### Picking a candidate from crystals of three elements with a given refractive index

The question is which of 9 crystals of three elements has a refractive index of 1.8, within 0.1. The refractive index is calculated with PBEsol in Quantum ESPRESSO, one candidate at a time.

Here are the minimum direct gaps of the candidates, taken from calculations done before:

| candidate | structure | minimum direct gap (eV) |
|---|---|---|
| Al3AsP2 | Imm2 | 1.4 |
| Na3SbS4 | I-43m | 1.8 |
| ZrHfO4 | P2_1/c | 3.7 |
| YAgSe2 | P3m1 | 1.5 |
| RbKH2 | P4/mmm | 3.2 |
| Rb2PdC2 | P-3m1 | 1.5 |
| Be2SeS | P-4m2 | 2.5 |
| RbGeCl3 | P2_1/m | 3.5 |
| B4PN3 | Cm | 1.8 |

What helps in picking candidates is that, for crystals of three elements, earlier results mostly pair a larger minimum direct gap with a lower refractive index.

The first candidate is Rb2PdC2, and its refractive index comes out at 2.3.

Too high. A larger minimum direct gap should help, so RbKH2 is next, with a minimum direct gap of 3.2 eV, and it gives 1.8.

So this crystal is the one, found after two runs.